This search goes through 11 crystals of three elements to find one with a band gap of 3.5 eV within 0.2 eV. The calculations use G0W0@PBE in VASP, one crystal at a time. The geometries were taken from an earlier relaxation with PBE.

The following table lists the candidates together with their known mean atomic mass.

| candidate | structure | mean atomic mass (u) |
|---|---|---|
| LaAlO3 | I4/mcm | 42.8 |
| Sc2SeO2 | I4/mmm | 40.2 |
| AlGa2N3 | I-4m2 | 34.7 |
| Sc2GaN3 | P-3m1 | 33.6 |
| CaTiO3 | cubic perovskite | 27.2 |
| YGa2N3 | P3m1 | 45.1 |
| Zr3HfO8 | P-42m | 48.3 |
| ZrSi3O8 | C222 | 25.3 |
| Na2Sn2O3 | R-3m | 47.3 |
| ScNiBi | half-Heusler | 104.2 |
| NaAlH4 | I4_1/a | 9.0 |

Among crystals of three elements, a higher mean atomic mass has mostly gone together with a smaller band gap in earlier results. The search uses this as a guide.

1. A first calculation, for ZrSi3O8, yields 6.6 eV.
2. Since the value is too high, the next candidate is Na2Sn2O3, with a higher mean atomic mass of 47.3 u. Its result is 2.3 eV.
3. From a linear estimate through the last two results, the target lies near a mean atomic mass of 41.2 u. The closest remaining candidate is Sc2SeO2, at 40.2 u, which gives 2.6 eV.
4. A straight line through the last two results places the target at a mean atomic mass of about 18.9 u. The closest remaining candidate is CaTiO3 (27.2 u), which gives 3.4 eV.

It matches the target of 3.5 eV within the tolerance, and the search stops after four runs.